Tuning the maximum atomic spin moment of RuWO5 (I4mm) by pressure

This section reports on a search for the pressure at which RuWO5 (I4mm) attains a maximum atomic spin moment of 0.288 μB, with a tolerance of 0.005 μB. All runs use PBEsol in Quantum ESPRESSO. Calculations can be carried out only at the following settings: 0, 1.5, 3 and 6 GPa.

The initial run was made at 1.5 GPa and produced 0.351 μB. To determine the direction of change, given that the value is too high, a second run was made at 0 GPa. It produced 0.383 μB. A linear estimate from the last two results places the target at about 4.5 GPa. The run was made at 3 GPa, the closest setting available, and yielded 0.324 μB. On a straight-line estimate through the last two results, the target lies at about 4.8 GPa. The next run was therefore made at 6 GPa, the nearest possible setting, and gave 0.288 μB. The search is therefore complete, having required four runs in total.